## Screening crystals of space group P4/mmm for a given maximum zone-centre phonon frequency without LO shift

Target: maximum zone-centre phonon frequency without LO shift = 130.46 cm⁻¹ ± 20.00 cm⁻¹. Candidates: 9 crystals of space group P4/mmm. Method: PET-OMat-S in UPET, one candidate per run. The mean atomic mass of each candidate, known beforehand, is given in the table.

| candidate | mean atomic mass (u) |
|---|---|
| HgPbBi2 | 206.4 |
| InAg6Sn | 110.1 |
| YScN2 | 40.5 |
| CsLiCoF4 | 39.3 |
| K2OsMoO6 | 46.0 |
| HfNbC2 | 73.9 |
| Ga2IrRu | 108.2 |
| TiTaNb2N4 | 58.8 |
| Mn2Al3Co | 41.6 |

For crystals of space group P4/mmm, earlier results indicate that the maximum zone-centre phonon frequency without LO shift is mostly lower where the mean atomic mass is higher. The search uses this as a guide. Mn2Al3Co is calculated first. Its maximum zone-centre phonon frequency without LO shift is 365.29 cm⁻¹. The value is above the target, which calls for a higher mean atomic mass. Ga2IrRu, at 108.2 u, gives 238.38 cm⁻¹. Since the value lies above the target, InAg6Sn is chosen for its higher mean atomic mass of 110.1 u. It yields 136.03 cm⁻¹. This crystal is the one sought, and the search ends after three runs.